Question: at which strain along [001] under uniaxial stress does the band gap of ZrHfO4 (I4_1/a) reach 4.29 eV, within 0.01 eV? Calculations with PBE in CP2K answer it. The calculations can be done at -1, -0.5, 0, +0.5 and +1 % and at no other setting.

A first calculation at 0 % yields 4.33 eV.
This is too high. One run does not show the direction. A second run at +1 % gives 4.37 eV.
A straight line through the last two runs reaches the target at about -1.00 %. The nearest available setting is -1 %. It gives 4.24 eV.
The target lies between the results at -1 % and 0 %. The next run is at -0.5 %, between them. It gives 4.29 eV.
This lies within the tolerance. The search ends.